From 10 crystals that contain vanadium, find one with a longitudinal speed of sound of 6.1 km/s, to within 0.1 km/s. Candidates are calculated singly with PET-OMAD-S in UPET 0.3.1.

From earlier calculations, the candidates have the volumes per atom shown in the table.

| candidate | structure | volume per atom (Å³) |
|---|---|---|
| NbVC2 | Imma | 10.0 |
| TaVWP3 | Cm | 14.2 |
| Ta3VC4 | Pmmm | 10.5 |
| Zr2VC3 | P-3m1 | 11.3 |
| HfVB4 | Immm | 8.8 |
| Sr3Ca3V4O14 | Cmmm | 11.6 |
| Ti4Ta3VC8 | C2/m | 10.2 |
| TiVSi2 | Cmmm | 13.4 |
| HfTi2VSi8 | Pm | 14.1 |
| V3Sb | Pm-3n | 14.4 |

Guide for the choice: in earlier results for crystals that contain vanadium, the longitudinal speed of sound is mostly lower where the volume per atom is larger. First comes Ti4Ta3VC8. Its longitudinal speed of sound is 7.3 km/s. Too high. Next is TiVSi2, chosen for its larger volume per atom of 13.4 Å³, and it gives 6.9 km/s. Above the target: a larger volume per atom is needed, and V3Sb, at 14.4 Å³, gives 6.1 km/s. Match found. The search is complete after three runs.